Reaching a target electron affinity in CdSe (zinc blende) by varying the thickness of a film with (110) faces

To find the thickness of a film with (110) faces at which CdSe (zinc blende) has an electron affinity of 4.307 eV, within 0.020 eV, a series of HSE06@PBE calculations was run in GPAW. Structural relaxation was carried out in advance with PBEsol, and the values were calculated for those structures. Only the settings 6.5, 8.6, 10.8 and 12.9 Å were available for the runs.

At 6.5 Å, the first calculation gives a value of 3.889 eV.

The opening run sat at one end of the available settings, and the value it produced was too low. The remaining candidates all lie on one side, so 8.6 Å comes next. Its result is 4.098 eV.

The direction was correct, but the step fell short. Continuing to 10.8 Å gives 4.192 eV.

The last step brought the value closer but not far enough, so 12.9 Å is tried next, with a result of 4.310 eV.

This is within the tolerance of the target, so the search ends here.